**Selection of a crystal from crystals of space group Cm by its formation energy**

Target: a formation energy of −0.876 eV/atom, within 0.100 eV/atom. Candidates: 14 crystals of space group Cm. Each is calculated in turn with MACE-MPA-0 in MACE 0.3.16. The following table gives the mean nearest-neighbour distance of the candidates. These values come from earlier calculations.

| candidate | mean nearest-neighbour distance (Å) |
|---|---|
| La2TaAsO8 | 1.99 |
| Cd5SeS4 | 2.59 |
| Ni4SiGe3 | 2.40 |
| TaNb2N3 | 2.22 |
| LuGa3O6 | 1.91 |
| Zn4Cd2TeSe2S3 | 2.46 |
| LuNb2AlO8 | 1.93 |
| ZrHf5C3N3 | 2.28 |
| Mg5SeS4 | 2.48 |
| Si13Ge | 2.37 |
| Cd2Bi2S4IBr | 2.67 |
| AlGa5P4N2 | 2.15 |
| AlGaIn2S5O | 2.29 |
| MgZn5Se6 | 2.50 |

The choice of candidates relies on earlier results for crystals of space group Cm. There, the formation energy mostly rises with the mean nearest-neighbour distance. Those with a larger mean nearest-neighbour distance mostly have a higher formation energy.

Cd5SeS4 is calculated first. It gives −0.642 eV/atom. Since the value is too high, MgZn5Se6 follows. Its mean nearest-neighbour distance of 2.50 Å is smaller. The calculation gives −0.807 eV/atom. Its value meets the target of −0.876 eV/atom within the tolerance. The search stops with this crystal.